# Finding the share of Te replaced by S that gives Cd4Te3Se (Amm2) a chosen lattice parameter a

This section looks for the share of Te replaced by S at which Cd4Te3Se (Amm2) has a lattice parameter a of 4.40 Å. A deviation of 0.02 Å is allowed. The calculations use r2SCAN in VASP. The calculations can only be done at 0, 33.3, 66.7 and 100 %.

The first calculation is at 100 %. The result is 4.21 Å. The first result, taken at the outermost setting, was under the target. The search can only move one way from there, so 33.3 % followed, giving 4.45 Å. The target lies between the results at 33.3 % and 100 %. So the next run is at 66.7 %, between them. It gives 4.33 Å. The settings 33.3 % and 66.7 % are neighbours. The target of 4.40 Å lies between their results. Neither result is within the tolerance. The closest one is 33.3 %, with 4.45 Å. A straight line between the two results reaches the target at about 47 %.